### The formation energy of crystals that contain tantalum and a search for a chosen value

Suppose we want a crystal with a formation energy of -1.296 eV/atom, give or take 0.050 eV/atom, among 11 crystals that contain tantalum. We calculate the formation energy of the candidates one by one with PET-MAD-S 1.6, using UPET 0.3.1. Before starting, it helps to look at the volume per atom of the candidates, which earlier calculations have already provided.

```json
[
  {"candidate": "Ta3Nb3Ga2 (Pmm2)", "volume per atom (Å³)": 17.259},
  {"candidate": "TiTaCu2 (Heusler)", "volume per atom (Å³)": 14.556},
  {"candidate": "Ta3NbC4 (Cmmm)", "volume per atom (Å³)": 11.140},
  {"candidate": "TaNb2N3 (C2/m)", "volume per atom (Å³)": 10.756},
  {"candidate": "Ta6C2N (P312)", "volume per atom (Å³)": 13.611},
  {"candidate": "Ti3TaC4 (Pm-3m)", "volume per atom (Å³)": 10.473},
  {"candidate": "TaW2Mo2 (Cm)", "volume per atom (Å³)": 16.211},
  {"candidate": "ZrTaN2 (C2/m)", "volume per atom (Å³)": 11.251},
  {"candidate": "TiTa5C6 (Pmmm)", "volume per atom (Å³)": 10.947},
  {"candidate": "Ti3TaW4 (Cmmm)", "volume per atom (Å³)": 16.474},
  {"candidate": "Ta2NbN3 (P-62c)", "volume per atom (Å³)": 11.492}
]
```

A useful guide here comes from earlier results for crystals that contain tantalum. In these, a larger volume per atom is mostly found together with a higher formation energy, and we chose candidates accordingly. We begin the search with Ta6C2N and obtain a formation energy of -0.819 eV/atom. We need to bring the value down, so the next crystal should have a smaller volume per atom. We pick Ta2NbN3 (11.492 Å³) and get -1.297 eV/atom. That matches the target of -1.296 eV/atom, and so this crystal is the one sought. The search took two runs in total.